Using PBE+D3 in CP2K 2026.2, we calculate the ionisation energy of 10 films with (001) faces one at a time until we find one at 7.14 eV, within 0.10 eV. We did not relax the structures with the same method. They had been relaxed with PBE before these calculations. Earlier calculations already give the band gap for every candidate. These values are collected here.

\begin{tabular}{lrrr}
\hline
candidate & crystal structure & film & band gap (eV) \\
\hline
SiO2(001) & – & 9 Å, O at the surface & 3.5 \\
SrSnO3(001) & Pnma & 8.7 Å & 1.0 \\
Si5S2O8(001) & – & 9 Å, S at the surface & 2.8 \\
Si5Se2O8(001) & – & 9 Å, Se at the surface & 2.4 \\
Si5Te2O8(001) & – & 9 Å, Te at the surface & 1.5 \\
AlPO4(001) & P2\_1 & 13.5 Å & 4.5 \\
KClO4(001) & Pnma & 7.4 Å & 5.5 \\
ZnAs(001) & Pbca & 11.5 Å & 0.6 \\
AgP2(001) & P2\_1/c & 18.1 Å & 0.3 \\
SiGeO4(001) & P2\_1/c & 9.4 Å & 2.5 \\
\hline
\end{tabular}

Among films with (001) faces, a larger band gap has mostly gone together with a higher ionisation energy in earlier results. That trend helps decide which candidate to try next.

The first candidate is Si5Se2O8(001), and its ionisation energy comes out as 6.43 eV.

The target lies higher, so we went to a crystal with a larger band gap: SiO2(001), at 3.5 eV, which gives 8.11 eV.

Drawing a straight line through the last two results, we expect the target at a band gap of roughly 2.9 eV. Si5S2O8(001), with 2.8 eV, is the nearest remaining candidate and gives 7.07 eV.

That matches the target of 7.14 eV within the tolerance, and the search ends after three runs.